The aim was a lattice parameter c of 5.213 Å for LuNbO4 (P-4m2), with a tolerance of 0.010 Å, reached by varying the pressure. All runs were done in UPET at the PET-MAD-S 1.6 level. Runs were available for 0, 5, 10 and 20 GPa, and only for these.

Starting at 0 GPa, the calculation returned 5.281 Å. 5 GPa was run next and gave 5.211 Å. It lay on the side indicated by physics, since pressure usually shortens the lattice parameters and the value so far had been too high. Since this met the target within the tolerance, the search was complete after two runs.